Our goal here is a mean nearest-neighbour distance of 2.5437 Å for In7AsP6 (R3m), within 0.0007 Å. We vary the biaxial strain in the (0001) plane and calculate each setting with PBEsol in VASP 6.6.1. We can only run calculations at -0.8, 0, +0.8 and +1.6 %, so those are the settings we have to work with.

Running first at 0 %, we get 2.5507 Å.

Right now we are too high. Here the physics helps: stretching a crystal usually moves its atoms apart. That points us to -0.8 %, which gives 2.5442 Å.

Close enough: the result sits within the tolerance, so the search ends here.